The volume per atom across crystals of four elements and the choice of a candidate

The task is to identify, among 11 crystals of four elements, a crystal whose volume per atom equals 28.951 Å³ within 0.500 Å³. Calculations are performed with GFN1-xTB in tblite for one candidate at a time. The table below gives the known mean atomic mass of all candidates.

```
candidate           mean atomic mass (u)
B4BiAsP2 (Pmm2)                     48.6
In6As4PN (Pmm2)                     86.1
TiV2MoN4 (P-3m1)                    37.7
Si3GeSnC5 (C222_1)                  33.6
Al7Ga2InP10 (Pm)                    37.6
Al3BAs2P2 (Pm)                      37.9
In6SbAs4P (Cm)                      95.1
NbWMo2S8 (Cm)                       60.4
AlGaAsP (R3m)                       50.7
AlGa2As2P (C2)                      57.9
Al6GaAs6N (Cm)                      49.7
```

Since earlier results for crystals of four elements show a larger volume per atom mostly accompanying a higher mean atomic mass, this relation serves as a guide in the search.

1. The first candidate is NbWMo2S8, for which the volume per atom comes out as 16.891 Å³.
2. Since the result lies below the target, we turn to a crystal with a higher mean atomic mass, namely In6SbAs4P at 95.1 u. It gives 28.701 Å³.

This crystal thus meets the target within the tolerance, which concludes the search after two runs.